**Searching among crystals of space group P-4m2 that contain carbon for a target Young's modulus**

This section seeks, among 13 crystals of space group P-4m2 that contain carbon, one whose Young's modulus is 604.9 GPa within 10.0 GPa. Each candidate is calculated in turn with PBEsol in VASP 6.6.1.

Values of the volume per atom, known from earlier calculations, are collected below for all candidates.

```
candidate	volume per atom (Å³)
GePbC2	14.74
Si7C	17.26
SiC3	7.95
TiVC2	11.93
TiSi3C4	10.98
Al2TeC	18.65
MgScInC2	15.88
SiSnC2	12.88
NbSi3C4	11.27
GeSiC2	11.09
WSiC2	11.71
TaNbC2	13.79
TiSnC2	14.43
```

The choice of the next candidate draws on earlier results for crystals of space group P-4m2 that contain carbon: there, a larger volume per atom mostly accompanies a lower Young's modulus. A first calculation for WSiC2 yields 190.3 GPa. The result is too low, so the next candidate should have a smaller volume per atom: SiC3, at 7.95 Å³, which gives 607.1 GPa. With this result inside the tolerance, the search among crystals ends after two runs.